### Which of the crystals that contain sulfur has the wanted longitudinal speed of sound

This search looks among 12 crystals that contain sulfur for a longitudinal speed of sound of 6.92 km/s, within 0.10 km/s, calculating one candidate at a time with PET-OMat-S in UPET.

For every candidate, the mean atomic mass is known in advance:

```
candidate          mean atomic mass (u)
Cd3SeS2 (Imm2)                       80
Cs3RbGa4S8 (C2)                      64
BaCu2S3 (Cmcm)                       60
YNbCS (R3m)                          56
ZnCdSeS (P3m1)                       72
Zn8Te3Se4S (P3m1)                    78
TlAgTeS (P1)                        118
KCrSeS (R3m)                         51
Ag4Bi4Se7S (R3m)                    116
LiAlS2 (R-3m)                        25
Cd3SeS2 (P-3m1)                      80
Ti2Ni3S2 (R-3m)                      48
```

In earlier results for crystals that contain sulfur, crystals with a higher mean atomic mass mostly show a lower longitudinal speed of sound, and the candidates are chosen accordingly.

For the first candidate, KCrSeS, the result is 4.86 km/s. Too low. Next comes LiAlS2, whose mean atomic mass is lower at 25 u, and it gives 6.98 km/s. Here the result falls within the tolerance, identifying this crystal as the one looked for.